# Picking out a crystal with the right electron affinity from films that contain magnesium

Which of these 11 films that contain magnesium has an electron affinity of 3.065 eV, to within 0.060 eV? To find out, we calculate the electron affinity for one candidate at a time, using r2SCAN+rVV10 in VASP. These calculations did not relax the structures themselves. The structures had already been relaxed with PBE.

Earlier calculations give us the band gap of every candidate. These values are collected in the following table.

\begin{tabular}{lrrr}
\hline
candidate & crystal structure & film & band gap (eV) \\
\hline
MgZnO2(11-20) & P3m1 & 9.9 Å & 2.47 \\
Mg2Sn(111) & antifluorite & 15.7 Å & 0.43 \\
MgS(001) & rock salt & 10.4 Å & 3.51 \\
MgZrN2(11-20) & R-3m & 8.0 Å & 1.10 \\
MgSiP2(010) & Pna2\_1 & 4.0 Å & 1.89 \\
MgSiO3(10-11) & R-3 & 7.9 Å & 3.70 \\
MgTi2O5(001) & Cmcm & 5.1 Å & 3.17 \\
MgO(110) & rock salt & 9.0 Å & 2.51 \\
Sr2MgB2O6(100) & C2/m & 8.0 Å & 3.86 \\
KMgSb(100) & P4/nmm & 19.4 Å & 1.43 \\
Mg2BeCd2Te5(11-20) & R3m & 4.5 Å & 2.88 \\
\hline
\end{tabular}

Earlier results for films that contain magnesium show that those with a larger band gap mostly have a smaller electron affinity. We can use this to guide our choice among the candidates.

First we take Sr2MgB2O6(100), for which the electron affinity is 0.810 eV. Too low. So the next pick has a smaller band gap. MgZrN2(11-20), with 1.10 eV, gives 2.833 eV. From a straight line through the two most recent results, we aim for a band gap of about 0.78 eV. The nearest candidate left is Mg2Sn(111), at 0.43 eV, and the calculation gives 3.027 eV. Because this result is within the tolerance, this crystal is the one we were looking for.